The aim is to find, among 10 crystals that contain nitrogen, one with a density of 7.1 g/cm³ (tolerance 0.2 g/cm³). Each candidate is calculated in turn with PBEsol in VASP 6.6.1. Known beforehand for each candidate is its mean atomic mass:

| candidate | structure | mean atomic mass (u) |
|---|---|---|
| HfV5N6 | P-6m2 | 43.10 |
| Hf6NbVN8 | P2/m | 82.93 |
| CdSiN2 | P3m1 | 42.13 |
| SiGePbN4 | I2_12_12_1 | 51.99 |
| Cu4BN2Cl | P4/mmm | 41.06 |
| Hf3Ge3N8 | Imm2 | 61.82 |
| YSc2B3N6 | C2 | 24.61 |
| Nb2MoN3 | C2/m | 53.96 |
| Ga8AsN7 | P3m1 | 45.67 |
| CrWMoN3 | R32 | 62.30 |

In crystals that contain nitrogen, the mean atomic mass and density have mostly moved together in earlier results: a higher mean atomic mass, a higher density. That is used to pick the next candidate.

1. I started with CdSiN2. Result: 5.8 g/cm³.
2. That is below target. Next is SiGePbN4, with a higher mean atomic mass of 51.99 u. Result: 7.0 g/cm³.

This crystal meets the target within the tolerance. Total: two runs.